# Finding the pressure that gives ZrPt3Si3Ge (Pm) a chosen mean nearest-neighbour distance

The task is to find the pressure at which the mean nearest-neighbour distance of ZrPt3Si3Ge (Pm) reaches 2.4759 Å, within 0.0010 Å. Calculations with PBEsol in GPAW 26.7.0 answer it. Only 0, 4, 8 and 12 GPa can be used. Other settings are not available for runs.

At 0 GPa, the first calculation gives 2.4858 Å. The value so far is too high. It is known that pressure usually brings the atoms closer together. The next setting is therefore 8 GPa. It gives 2.4683 Å.

A linear estimate from the last two runs points to about 4.5 GPa. The closest setting that can be used is 4 GPa. The result there is 2.4766 Å. The target is met. The search ends here, after three runs.